Search over shear strain between [001] and [110] for a set band gap in Ti2Pt2SiGe (P-4m2)

Question: which shear strain between [001] and [110] brings the band gap of Ti2Pt2SiGe (P-4m2) to 1.165 eV, within 0.020 eV? Method: G0W0@PBEsol in VASP. The geometries used here come from an earlier relaxation with PBEsol. Only 0, +2.25, +4.5 and +6.75 % can be used as settings.

The search starts at +6.75 %. The result there is 0.952 eV. The search began at the end of the range. That first value was too low. So the remaining settings all lie on one side. Next comes +2.25 %, which gives 1.161 eV. That is within the allowed distance from 1.165 eV. The search is complete.